The task here is to find the biaxial strain in the (001) plane that brings the mean nearest-neighbour distance of Y2AlGa2InN6 (P1) to 2.0229 Å, with a tolerance of 0.0009 Å. The answer comes from calculations with PBE using the unnamed plane-wave code. Calculations are available only at the following settings: -0.8, 0, +0.8 and +1.6 %.

The search begins at −0.8 %, where the result is 2.0045 Å. The value so far is too low. Since stretching a crystal usually moves its atoms apart, the next setting should lie on the side this indicates, so we try +0.8 %. It gives 2.0170 Å. From a straight line through the two most recent results, the target lies at about +1.56 %. So the next run is at +1.6 %, the nearest available setting. It gives 2.0231 Å. This lies close enough to the target, and we stop here.

The following table gathers every run from this section, in the order in which it was performed.

```
strain (%)  mean nearest-neighbour distance (Å)
−0.8                                     2.0045
0.8                                      2.0170
1.6                                      2.0231
```